The target is a formation energy of -1.19 eV/atom, within 0.06 eV/atom, among 9 crystals that contain chlorine. We evaluate the candidates singly with PBE in Quantum ESPRESSO 7.5.

The following table collects the mean nearest-neighbour distance of the candidates, taken from earlier calculations.

| candidate | structure | mean nearest-neighbour distance (Å) |
|---|---|---|
| Rb2WCl6 | Fm-3m | 2.6582 |
| K2LuAgCl6 | Fm-3m | 2.8184 |
| Cu2SnP2Cl2 | Fmm2 | 2.3459 |
| NaAgBrCl | R3m | 2.8531 |
| K3Fe2Cl7 | I4/mmm | 2.6618 |
| Be2InN2Cl | P-6m2 | 1.9781 |
| BaNaSrClO6 | F-43m | 1.9974 |
| CuCl2 | P2_1/c | 2.2884 |
| Ba3SrCl4F4 | I4mm | 2.7927 |

The search draws on earlier results for crystals that contain chlorine, in which the formation energy is mostly lower where the mean nearest-neighbour distance is larger.

We begin with Ba3SrCl4F4, which gives -3.28 eV/atom. Too low. The next candidate, BaNaSrClO6, has a smaller mean nearest-neighbour distance (1.9974 Å) and yields -1.21 eV/atom. This crystal meets -1.19 eV/atom, and the search concludes.